Exercise: screening crystals of space group Amm2 for a target density

Exercise: search 9 crystals of space group Amm2 for a density of 13.016 g/cm³. The tolerance is 0.100 g/cm³. We calculate one candidate at a time with EAM in LAMMPS. We already have the mean atomic mass for each crystal. It is shown in the table.

| candidate | mean atomic mass (u) |
|---|---|
| Fe6CoPt | 74 |
| Fe3CoNiPt | 80 |
| Fe6CoNi | 57 |
| CoNi2Pd3 | 83 |
| Co9Cu | 59 |
| FeCoNi | 58 |
| Fe4CoNiPt2 | 91 |
| Fe6CoPd | 63 |
| Co9Ag | 64 |

We can use a trend found in earlier results for crystals of space group Amm2. In these crystals, the density is mostly higher where the mean atomic mass is higher. That guides our choice.

We start with Fe3CoNiPt. The calculation gives 11.448 g/cm³.

We are below the target. We therefore move to a higher mean atomic mass. The candidate Fe4CoNiPt2 has 91 u and gives 12.951 g/cm³.

That is close enough to 13.016 g/cm³. This crystal is our answer.